Tuning the density of NiSi2 (fluorite) by pressure

Calculations with PBE in VASP are used to find the pressure that brings the density of NiSi2 (fluorite) to 5.13 g/cm³, within 0.02 g/cm³. Calculations can be done at 0, 4, 8, 12 and 16 GPa and at no other setting.

At 0 GPa, the first run gives 4.73 g/cm³. It is known that pressure raises the density. With the current value too low, the search continues at 8 GPa, which yields 4.97 g/cm³.

The last two runs, joined by a straight line, point to about 13.3 GPa. At 12 GPa, the nearest setting available, the result is 5.07 g/cm³. A straight line through the last two runs reaches the target at about 14.4 GPa. The nearest setting available is 16 GPa, which gives 5.17 g/cm³. Both 12 GPa and 16 GPa miss 5.13 g/cm³, although the target lies between their results and no setting exists between them. The best available choice is 16 GPa, which gives 5.17 g/cm³. A linear estimate puts the crossing near 14.4 GPa.